# Identifying a crystal with a chosen substitution energy among point defects in crystals that contain niobium

The substitution energy is to be calculated, candidate by candidate, for 9 point defects in crystals that contain niobium until one matches 2.88 eV within 0.10 eV. All runs use HSE06 in the unnamed code.

Previous calculations provide the following values of distance to the site's neighbours for the candidates:

```
candidate,crystal structure,defect,mean distance to neighbours (Å)
Nb5Si3,P6_3/mcm,"Sb-doped, cell of 32 atoms",2.88
Ba2Nb5O9,P4/mmm,"Sb-doped, cell of 32 atoms",2.29
Nb3Pt,Pm-3n,"Ni-doped, cell of 32 atoms",2.83
LiNbO2,P6_3/mmc,"Se-doped, cell of 32 atoms",2.43
CaNbPd6,P4/mmm,"Mg-doped, cell of 32 atoms",2.84
NbAl3,I4/mmm,"Hg-doped, cell of 36 atoms",2.86
Nb3S4,P6_3/m,"N-doped, cell of 28 atoms",2.37
Nb4WMo3,P4/mmm,"Mn-doped, cell of 32 atoms",2.73
NbBr2O,–,"Sb-doped, sheet, cell of 32 atoms",2.21
```

The choice of the next candidate follows a trend seen in earlier results for point defects in crystals that contain niobium: a larger distance to the site's neighbours mostly accompanies a lower substitution energy.

1. Starting with Sb-doped Ba2Nb5O9, we obtain a substitution energy of 5.26 eV.
2. The result exceeds the target. We turn to Mn-doped Nb4WMo3, whose distance to the site's neighbours is larger at 2.73 Å, and obtain 1.82 eV.
3. Since the value lies below the target, we choose Se-doped LiNbO2, a crystal with a smaller distance to the site's neighbours (2.43 Å). It returns 5.04 eV.

The search ends without a match. The results so far and the guiding rule place the wanted crystal at a distance to the site's neighbours between 2.43 Å and 2.73 Å, yet no untried candidate lies in that interval. The closest result, 1.82 eV, belongs to Mn-doped Nb4WMo3.